Search over 13 crystals of four elements for a shear modulus of 173 GPa, within 4 GPa. Method: MACE-MPA-0. Program: MACE. One candidate per run. Earlier calculations give the volume per atom of each candidate:

| candidate | volume per atom (Å³) |
|---|---|
| Nb2VCN2 (I4mm) | 10.5 |
| Ga8As2PN5 (Imm2) | 15.5 |
| Al6NiPt2Ru3 (Cmmm) | 13.6 |
| SrPtTeO6 (P312) | 14.8 |
| Zr3Al2MoN2 (P3m1) | 15.7 |
| Mg2Hg2SeS3 (R3m) | 26.1 |
| TiNbTe2Se2 (Pm) | 27.2 |
| ZnHg2Se2S (Cm) | 27.0 |
| SrCd2SbP (P3m1) | 27.9 |
| Zr2TiSnO8 (C222) | 14.0 |
| LiGaNiCl6 (P-31c) | 19.8 |
| HfTi6C2N5 (R3m) | 10.1 |
| Mn2FePd4Pt (Pmm2) | 14.9 |

For crystals of four elements, earlier results indicate that the shear modulus is mostly lower where the volume per atom is larger. The search uses this to decide which candidate to try. Starting with Al6NiPt2Ru3 gives a shear modulus of 96 GPa. Too low, so the search moves to a smaller volume per atom. HfTi6C2N5 has 10.1 Å³ and gives 175 GPa. This is the crystal searched for. The search ends.